Search over biaxial strain in the (001) plane for a chosen mean nearest-neighbour distance of TaO2F (P4_2/mmc)

Calculations with PBE in VASP are used to find the biaxial strain in the (001) plane at which TaO2F (P4_2/mmc) has a mean nearest-neighbour distance of 1.9331 Å, within 0.0030 Å. Calculations can be performed at -3, -1.5, 0, +1.5 and +3 % only.

A first calculation at 0 % gives 1.9658 Å. The current value is too high. Since stretching a crystal usually moves its atoms apart, the next run uses −1.5 %, which gives 1.9526 Å. The last two runs define a straight line that meets the target at about −3.7 %. The nearest possible setting, −3 %, yields 1.9347 Å. This value is close enough to the target, and the search stops here.